**Al2Ga2AsN3 (P3m1): finding the strain along [11-20] under uniaxial stress that gives a chosen uniaxial stress**

The target is a uniaxial stress of -2.203 GPa for Al2Ga2AsN3 (P3m1), to within 0.300 GPa. Runs with PBE+D4 in CP2K at different values of the strain along [11-20] under uniaxial stress are used to locate it. The calculations are restricted to the following settings: -2, -1, +1 and +2 %.

We begin at -2 %, which yields -3.075 GPa.

With the value too low, the choice of the next setting follows from the fact that more stretching needs more tensile stress. Accordingly, -1 % is tried next, and it yields -1.518 GPa. The search ends without a setting inside the tolerance. The target of -2.203 GPa falls between the results for -2 % and -1 %, which are adjacent among the available settings, yet both miss it. -1 % comes closest, with -1.518 GPa. Interpolating linearly between the two gives an estimate of about -1.4 %.